Searching crystals of three elements for a chosen maximum zone-centre phonon frequency without LO shift

Target: a maximum zone-centre phonon frequency without LO shift of 583 cm⁻¹, within 20 cm⁻¹. The candidates are 13 crystals of three elements. We run PET-MAD-S 1.6 calculations in UPET 0.3.1, one crystal after another. The mean nearest-neighbour distance of every candidate is already known from earlier calculations. Here they are.

```
candidate  structure  mean nearest-neighbour distance (Å)
Al7AsP6           Cm                               2.3758
AgIrTe4       P2_1/c                               2.7266
Cd3SbP          Pmm2                               2.7371
In2SnF6        Fm-3m                               2.2187
Cu2AgSn         P3m1                               2.6537
SnSO           P2_13                               2.2917
BaCa2Sb2       P-3m1                               3.2441
Sr2HgPt          R3m                               3.0036
La4Bi3Sb       Pm-3m                               3.3144
Ga2PN           P3m1                               2.0663
LiAg5Pb2          Pm                               2.9268
GaCuSi        P4/nmm                               2.4608
VTlF8           Amm2                               1.9020
```

Earlier results for crystals of three elements show a trend. Those with a larger mean nearest-neighbour distance mostly have a lower maximum zone-centre phonon frequency without LO shift. We use this to guide the choice. We start with AgIrTe4. The result is 161 cm⁻¹. Since the value is too low, we look for a smaller mean nearest-neighbour distance. VTlF8 has 1.9020 Å. It gives 768 cm⁻¹. A straight line through the last two points hits the target near a mean nearest-neighbour distance of 2.1533 Å. The best remaining match is In2SnF6, at 2.2187 Å. Its result is 556 cm⁻¹. A straight line through the last two results puts the target at a mean nearest-neighbour distance of about 2.1784 Å. Of the remaining candidates, Ga2PN comes nearest (2.0663 Å). It gives 573 cm⁻¹. This is the crystal the search was after. It took four runs to find it.